Which of 9 crystals that contain barium had a volume per atom of 35.77 Å³, within 0.90 Å³? To find out, we calculated the volume per atom of one candidate at a time, using r2SCAN in VASP 6.6.1.

We already had the mean atomic mass of all candidates, as shown in the table below.

| candidate | structure | mean atomic mass (u) |
|---|---|---|
| BaZrAl2O6 | P4/mmm | 37.85 |
| Ba2LaAg3O7 | Pmmm | 65.32 |
| Ba2BiSbO6 | C2/m | 70.14 |
| BaNi3O4 | Cmmm | 47.18 |
| Ba3ZrTi2O9 | Cmmm | 49.53 |
| Ba6LiBiN2 | P-6m2 | 106.79 |
| Ba2BiSbO6 | Fm-3m | 70.14 |
| BaSb2 | P2_1/m | 126.95 |
| Ba2SrZr3O9 | P4/mmm | 52.00 |

We used a trend seen in earlier results for crystals that contain barium: those with a higher mean atomic mass mostly had a larger volume per atom. This guided which candidate we picked. The first candidate was BaNi3O4, and its volume per atom came out as 14.61 Å³. Since the value was too low, the next candidate needed a higher mean atomic mass. We took Ba6LiBiN2 (106.79 u), which gave 36.60 Å³. This was the crystal we had been looking for, so the search stopped here.